Which of 11 point defects in crystals that contain scandium has a substitution energy of 0.83 eV, within 0.20 eV? The substitution energy is calculated for one candidate at a time with SevenNet-0 in SevenNet.

Before the search begins, the change in volume per atom of each candidate is taken from earlier calculations and listed in the table that follows.

```
candidate  crystal structure                                                              defect  change in volume (%)
YSc2N3                 P-3m1                                           C-doped, cell of 24 atoms                 0.941
Sc2Al               P6_3/mmc                                          Ga-doped, cell of 36 atoms                 0.188
YScTa2O8                  P2                                           N-doped, cell of 24 atoms                 1.286
Sc2AlInN4               C2/m                                          Ga-doped, cell of 32 atoms                 0.792
ScInN2                  R-3m  Ge-doped, −2% biaxial strain in the (0001) plane, cell of 28 atoms                -0.732
LuScSi2O7                 C2                                           N-doped, cell of 33 atoms                 0.239
Sc2O3                   C2/m                                           F-doped, cell of 30 atoms                 1.080
Sc2AlGaO6                 R3                                          Pb-doped, cell of 40 atoms                 1.572
ScGaInN3                P3m1                                          Si-doped, cell of 24 atoms                -1.177
Sc3B5As8                  Pm                                           C-doped, cell of 32 atoms                -3.047
Sc3InN4                 Cmmm                                           C-doped, cell of 32 atoms                 0.729
```

Earlier results for point defects in crystals that contain scandium show that those with a larger change in volume per atom mostly have a higher substitution energy. The next candidate is chosen with this in mind.

The first crystal to be calculated is Ga-doped Sc2AlInN4, and the result is 2.02 eV. To bring the value down, the next candidate should have a smaller change in volume per atom. The choice is N-doped LuScSi2O7, at 0.239 %, which gives 5.09 eV. The result for N-doped LuScSi2O7 moved away from the target, against the rule of thumb, so the change in volume per atom is not all that decides the outcome. The search continues. Because the value is too high, the search turns to Si-doped ScGaInN3, which has a smaller change in volume per atom (-1.177 %). The calculation gives -0.28 eV. From the last two points, a straight line predicts a change in volume per atom of roughly -0.884 %. The nearest remaining crystal is Ge-doped ScInN2, with -0.732 %. It yields 0.92 eV. That meets the target of 0.83 eV within the tolerance, and the search stops after four runs.